We want to find, among 10 crystals of space group C2/m, a crystal with a volume per atom of 22.377 Å³, allowing 0.300 Å³ either way. The volume per atom is calculated for one candidate after another with r2SCAN+D3(BJ) in VASP 6.6.1. For every candidate, the mean atomic mass is already known. The table lists it.

| candidate | mean atomic mass (u) |
|---|---|
| Sn2SeS3 | 69 |
| Sb2AsSe2 | 95 |
| TaPt2Te6 | 149 |
| In2Ge2O7 | 44 |
| In3Se4 | 94 |
| AlB3Sb4 | 68 |
| Bi2S3 | 103 |
| Ga6Te7Se2 | 98 |
| TiSn3Se8 | 86 |
| Sb2Se3 | 96 |

Among crystals of space group C2/m, earlier results show that the volume per atom is mostly larger when the mean atomic mass is higher. This guides our choice of candidate.

The first candidate is Bi2S3, and its volume per atom comes out as 25.811 Å³.

We are above the target, so we go to TiSn3Se8, whose mean atomic mass of 86 u is lower. This gives 25.274 Å³.

To bring the value down toward the target, we try AlB3Sb4, with a lower mean atomic mass of 68 u. The result is 20.000 Å³.

If the mean atomic mass and the result were linked by a straight line, the target would sit at about 76 u. We choose Sn2SeS3, whose mean atomic mass of 69 u is closest, and get 23.804 Å³.

The search is now finished, and it has not found the crystal we were after. From the rule behind the search and the values computed so far, the mean atomic mass should fall between 68 u and 69 u. Checking the remaining candidates shows that none of them is in this range. The nearest result came from Sn2SeS3, at 23.804 Å³.